We determine the biaxial strain in the (001) plane at which Ba2ZrS4 (I4/mmm) has a strain normal to the plane of −0.551 %. The tolerance is 0.050 %. Calculations use PET-OMAD-S as implemented in UPET. Calculations are available only at -1, -0.5, +0.5 and +1 %.

Our first run uses +0.5 % and returns −0.272 %. The result to date is too high. The next step follows from the fact that a crystal that is stretched in a plane usually gets thinner across it. Setting +1 % gives −0.542 %. The search is complete after two runs, as this result lies within the tolerance.